Biaxial strain in the (001) plane needed to reach a target density in V3WTe7Se (Pm)

We look for the biaxial strain in the (001) plane at which the density of V3WTe7Se (Pm) equals 7.444 g/cm³, allowing a tolerance of 0.009 g/cm³. The answer comes from calculations with r2SCAN+rVV10 in VASP. Keep in mind that runs exist only for -1, -0.5, 0, +0.5 and +1 %, so the answer must be one of these settings.

The search starts at 0 %, and the value there is 7.485 g/cm³. Because stretching a crystal usually lowers its density, a result that is too high tells us which side to search on. The next run uses +1 % and gives 7.390 g/cm³. Drawing a straight line through the last two points gives about +0.43 % for the target. The nearest setting we can use is +0.5 %. It gives 7.439 g/cm³. This is within the tolerance, so the search ends here.